MgSiO3 (R32): adjusting the strain along [1-100] under uniaxial stress to obtain a set band gap

The aim of this part was to find the strain along [1-100] under uniaxial stress at which the band gap of MgSiO3 (R32) reached 4.883 eV, within 0.008 eV. To answer this, calculations were run with PBE in VASP. Calculations could be done only for the settings -2.4, -1.2, 0, +1.2 and +2.4 %, and no values between or beyond these were available.

A first run was made at 0 %. It gave 4.810 eV. The value was below the target. Since one run could not show the direction, a second run was made at -2.4 %, which gave 4.905 eV. The target was enclosed by the runs at -2.4 % and 0 %. A run at -1.2 %, between them, gave 4.864 eV. The results for -2.4 % and -1.2 %, two neighbouring settings, bracketed 4.883 eV, but neither was close enough. The search therefore ended without a match. -1.2 % was the closest, giving 4.864 eV, and a straight line between the two points crossed the target near -1.8 %.

The table below gives every run that was made, in the order in which it was done.

| strain (%) | band gap (eV) |
|---|---|
| 0 | 4.810 |
| -2.4 | 4.905 |
| -1.2 | 4.864 |